To find which of 9 crystals of two elements reaches a density of 4.5 g/cm³, to within 0.3 g/cm³, the candidates go through RPBE+D3 calculations in GPAW one at a time.

The mean atomic mass of every candidate is already known and listed below.

```
candidate,structure,mean atomic mass (u)
FePt,P4/mmm,125
TiSe2,CdI2 type,69
SnS2,CdI2 type,61
TaS2,CdI2 type,82
MoSe2,P6_3/mmc,85
GaN,wurtzite,42
TiAu,WC type,122
SiC,wurtzite,20
TiAs,P6_3/mmc,61
```

The search is guided by earlier results for crystals of two elements, in which a higher mean atomic mass usually came with a higher density.

For TaS2, the first candidate, the result is 7.0 g/cm³.

That is too high, so the next candidate should have a lower mean atomic mass: SnS2, at 61 u. It gives 4.3 g/cm³.

The value lies within the tolerance, which makes this crystal the answer to the search.